Among 10 crystals of three elements, I looked for one with an elastic constant C33 of 393 GPa within 10 GPa, calculating the elastic constant C33 with PET-OMAD-S in UPET 0.3.1 for one candidate at a time.

The volume per atom of every candidate is known from earlier calculations and is given in the following table.

```
candidate   structure  volume per atom (Å³)
ZrTi3Ge2         I4mm                 16.75
TaGaC2         P6_3mc                 13.37
ScNbC2           R-3m                 11.49
ZnAl4Cu          I422                 15.22
KAgO           I4/mmm                 21.60
Ti2TaW3          P3m1                 15.99
ZnBeS2            R3m                 16.67
Nb2PbO6         P-31m                 14.27
Ti3Ta2Al11       P4mm                 15.60
ZrTa5C6         P-3m1                 11.19
```

Among crystals of three elements, a larger volume per atom has in earlier calculations mostly gone together with a lower elastic constant C33, and I relied on this to choose the next candidate.

My first calculation was for Ti3Ta2Al11, giving 205 GPa. With the result too low, I selected ZrTa5C6, which has a smaller volume per atom of 11.19 Å³. It yielded 442 GPa. Drawing a straight line through the two most recent points, I expect the target at a volume per atom of roughly 12.10 Å³. I therefore calculated ScNbC2, whose volume per atom of 11.49 Å³ is the closest left, and obtained 390 GPa. The crystal thus meets the criterion, and the search was complete after three runs.